Finding the biaxial strain in the (001) plane that gave TiPtGe (half-Heusler) a set density

Task: find the biaxial strain in the (001) plane at which the density of TiPtGe (half-Heusler) reached 10.115 g/cm³, within 0.009 g/cm³. Calculations were run with PBEsol in VASP. We could run the calculations at -0.8, 0, +0.8 and +1.6 %, and at no other settings.

A first calculation at +0.8 % gave 10.050 g/cm³. Result too low. Because stretching a crystal usually lowers its density, the search moved to −0.8 %, which returned 10.171 g/cm³. A linear estimate placed the target at about −0.06 %. The run was made at 0 % instead, as the nearest possible setting, and gave 10.111 g/cm³. The result lay within the tolerance, so the search stopped there.

The full list of runs, in order of execution, is given below.

| strain (%) | density (g/cm³) |
|---|---|
| 0.8 | 10.050 |
| −0.8 | 10.171 |
| 0 | 10.111 |